At what biaxial strain in the (0001) plane does Ga3InSbN3 (P3m1) reach a mean nearest-neighbour distance of 2.0909 Å, within 0.0010 Å? Calculations with rVV10 in VASP 6.6.1 can answer that, as follows. The set of settings is fixed at -2.4, -1.6, -0.8 and 0 %, and runs outside that set are not possible.

I started at 0 %, which gives 2.1166 Å.

So far the result is too high, and because stretching a crystal usually moves its atoms apart, the search moves to -1.6 %. That run gives 2.0992 Å.

The linear estimate from the last two runs is about -2.36 %. The nearest setting I can use is -2.4 %, and it gives 2.0908 Å.

This result is close enough to 2.0909 Å, and the search ends after three runs.

For reference, the table below lists every run from above in the order they were run.

| strain (%) | mean nearest-neighbour distance (Å) |
|---|---|
| 0 | 2.1166 |
| -1.6 | 2.0992 |
| -2.4 | 2.0908 |